Cd6SeS5 (Cm): density as controlled by share of S replaced by Te

The aim is to find the share of S replaced by Te at which Cd6SeS5 (Cm) has a density of 5.853 g/cm³ (tolerance 0.040 g/cm³). Calculations were run with Stillinger-Weber in LAMMPS 22 Jul 2025. The available settings are limited to 0, 40, 60, 80 and 100 %.

The search begins at 40 %, which yields 5.436 g/cm³.

This is too low, and a single run does not show which direction to take, so a second run is made at 80 %. It gives 5.744 g/cm³.

A straight line through the last two runs reaches the target at about 94 %. The nearest available setting is 100 %, which gives 5.858 g/cm³.

This meets the target within the tolerance, and the search finished after three runs.